At what strain along [100] under uniaxial stress does the mean nearest-neighbour distance of SiGe5 (Imm2) reach 2.4171 Å, within 0.0007 Å? Calculations with PET-MAD-S 1.6 in UPET 0.3.1 answer this. Only -3, -2, -1 and 0 % are open to calculation.

We start at 0 % and get 2.4211 Å. Current value: too high. Because stretching a crystal usually moves its atoms apart, we move to −2 %. Result: 2.4119 Å.

Assuming a straight line through the last two runs, the target falls at about −0.9 %. The nearest setting, −1 %, gives 2.4169 Å. Close enough to the target of 2.4171 Å. The search ends after three runs.

Below is every run so far, listed in order of execution.

```
strain (%)  mean nearest-neighbour distance (Å)
0                                        2.4211
−2                                       2.4119
−1                                       2.4169
```